Finding a crystal of a chosen maximum zone-centre phonon frequency without LO shift among crystals of three elements

A search is made among 12 crystals of three elements for a maximum zone-centre phonon frequency without LO shift of 1153 cm⁻¹, within 10 cm⁻¹. One candidate at a time is calculated, with rev-vdW-DF2 in CP2K.

Known mean nearest-neighbour distance of the candidates, from previous calculations:

```
candidate,mean nearest-neighbour distance (Å)
Hg2TeS (R3m),2.662
Cd4Se3S (P-43m),2.619
BaLiSb (P-6m2),3.076
CdHg4S5 (I-4m2),2.584
Pb2SeS (R-3m),3.057
AgInTe2 (P-4m2),2.814
AlIn2As3 (I-4m2),2.585
SiTeH2 (P4/mmm),1.968
LiCdBi (P4/nmm),3.012
GeSn4C3 (Amm2),2.293
MoSeS (P6_3mc),2.468
TaWS4 (P-6m2),2.447
```

Previous results for crystals of three elements indicate that a larger mean nearest-neighbour distance mostly comes with a lower maximum zone-centre phonon frequency without LO shift. Candidates were chosen with this in mind.

First candidate: Pb2SeS. Result: 182 cm⁻¹. Too low. Next comes SiTeH2, whose mean nearest-neighbour distance is smaller (1.968 Å). Result: 1153 cm⁻¹. The target is met by SiTeH2, at 1153 cm⁻¹. The search ends after two runs.